### Searching crystals that contain strontium for a chosen formation energy

The task is to find which of 9 crystals that contain strontium has a formation energy of −2.3440 eV/atom, to within 0.0600 eV/atom. Calculations with PBE in VASP give the formation energy of one candidate at a time. Earlier calculations give the mean nearest-neighbour distance of each candidate, as the table below lists.

| candidate | structure | mean nearest-neighbour distance (Å) |
|---|---|---|
| BaSrTi2Se6 | P4/mmm | 2.7286 |
| Sr3CdPtO6 | R-3c | 2.2282 |
| Sr2MnRePb4 | I-4m2 | 3.0420 |
| SrPd5 | P6/mmm | 2.7915 |
| Sr2MnCoO6 | Fm-3m | 2.0799 |
| SrRu2PbO6 | Imm2 | 2.1117 |
| Sr2Pt3O8 | R-3m | 2.1109 |
| Sr5SbP2O12 | P2/m | 1.9725 |
| SrSnSe2 | Fd-3m | 3.0967 |

The search draws on a trend among crystals that contain strontium: in earlier results, those with a larger mean nearest-neighbour distance mostly show a higher formation energy. For the first candidate, Sr2Pt3O8, the calculation gives −1.3600 eV/atom. To bring the result down, the next candidate is Sr5SbP2O12, whose mean nearest-neighbour distance of 1.9725 Å is smaller. It gives −2.3248 eV/atom. The search therefore ends with this crystal, after two runs.